**Finding a crystal with a specified electron affinity among films that contain sulfur**

Among 12 films that contain sulfur, we seek one with an electron affinity of 2.53 eV within 0.07 eV. The calculations use HSE06@PBE as implemented in GPAW, one candidate at a time. Before computing these properties, we relaxed each structure with r2SCAN. The following table lists the band gap of every candidate from earlier calculations.

| candidate | crystal structure | film | band gap (eV) |
|---|---|---|---|
| ZnGa2S4(101) | I-42m | 14.0 Å | 3.1 |
| NaYS2(11-20) | R-3m | 5.9 Å | 2.9 |
| BaTeS2(100) | P-42_1m | 10.8 Å | 1.8 |
| BaS(11-20) | NiAs type | 4.4 Å | 3.5 |
| MgS2(11-20) | R-3m | 9.8 Å | 2.1 |
| PbSO3(010) | P2_1/m | 5.4 Å | 4.4 |
| Na4ZnCdS4(001) | I222 | 21.8 Å | 3.1 |
| MgBeHgS3(11-20) | P3m1 | 3.9 Å | 3.5 |
| Zn3SeS2(010) | Imm2 | 11.6 Å | 3.0 |
| MgS(001) | rock salt | 7.8 Å | 3.8 |
| Li2GePbS4(100) | I-42m | 6.5 Å | 2.8 |
| BeS(110) | zinc blende | 15.5 Å | 3.8 |

Earlier results for films that contain sulfur show that a larger band gap mostly goes with a smaller electron affinity. This trend guides the choice of candidates.

1. We compute BeS(110) first and obtain 3.29 eV.
2. The result is too high. We therefore pick a crystal with a larger band gap: PbSO3(010), at 4.4 eV. It gives 2.49 eV.

This lies within the tolerance, so this crystal is the one looked for.